## Finding among crystals that contain mercury a crystal with a given Debye temperature

The target is a Debye temperature of 281 K, within 5 K, and the candidates are 8 crystals that contain mercury. Calculations with PET-MAD-S 1.6 in UPET are run for one candidate after another. The table below lists the mean nearest-neighbour distance of each candidate, taken from earlier calculations.

| candidate | mean nearest-neighbour distance (Å) |
|---|---|
| Cd2Hg5S7 (R3m) | 2.5587 |
| Ag2HgSnSe4 (I-42m) | 2.6036 |
| Be4HgSe4S (Imm2) | 2.2560 |
| HgSe (wurtzite) | 2.6824 |
| Cd3HgTe2SeS (P3m1) | 2.6711 |
| CdHg3Te3S (Pmm2) | 2.7093 |
| Cd5HgTeSe5 (Cm) | 2.6727 |
| ZnHg4S5 (R3m) | 2.4872 |

Among crystals that contain mercury, a larger mean nearest-neighbour distance has mostly gone with a lower Debye temperature in earlier results. This trend guides the choice of candidates.

The search begins with Cd2Hg5S7, which gives 153 K. Since the value is too low, a candidate with a smaller mean nearest-neighbour distance is chosen next. This is Be4HgSe4S, whose mean nearest-neighbour distance is 2.2560 Å, and its result is 356 K. The result is above the target. The search therefore moves to a crystal with a larger mean nearest-neighbour distance, ZnHg4S5 (2.4872 Å), which gives 172 K. With the results at hand and the rule that steered the search, a suitable crystal would have a mean nearest-neighbour distance somewhere between 2.2560 Å and 2.4872 Å. Among the candidates not yet tried, none lies in that range, and the search is closed after three runs. For reference, the closest value found was 356 K, obtained for Be4HgSe4S.